At which biaxial strain in the (0001) plane does the density of SrCaMg4 (P6_3mc) reach 2.19 g/cm³, within 0.01 g/cm³? This question is answered by calculations with PBEsol in VASP 6.6.1. The setup permits calculations at -4.5, -3, -1.5 and 0 %, and no other values can be chosen.

Starting at -3 %, the value comes out as 2.23 g/cm³.

It is known that stretching a crystal usually lowers its density. With the present value too high, the search therefore continues with 0 %, and the result is 2.15 g/cm³.

A linear estimate from the last two runs places the target near -1.5 %. We therefore run at -1.5 %, the closest setting available, and obtain 2.19 g/cm³.

This agrees with the target of 2.19 g/cm³ within the tolerance, which concludes the search after three runs.